## Adjusting shear strain between [001] and [110] to obtain a given mean nearest-neighbour distance for InP (zinc blende)

Using UPET with PET-MAD-S 1.6, I determine at which shear strain between [001] and [110] the mean nearest-neighbour distance of InP (zinc blende) is 2.549 Å, to within 0.001 Å. The protocol allows runs at 0, +2.25, +4.5 and +6.75 % and at no other settings.

Run 1 is at +6.75 %. It gives 2.532 Å. Because the starting setting was already at the edge of the range and its result was too low, the search can only move in one direction. I take +4.5 % and obtain 2.540 Å. Drawing a straight line through the last two runs puts the target at roughly +2.0 %. I take +2.25 %, the nearest available, and get 2.549 Å. This is close enough to 2.549 Å, so no further run is needed.

All runs described so far are summarized below in the order in which I carried them out.

```
strain (%)  mean nearest-neighbour distance (Å)
6.75                                      2.532
4.5                                       2.540
2.25                                      2.549
```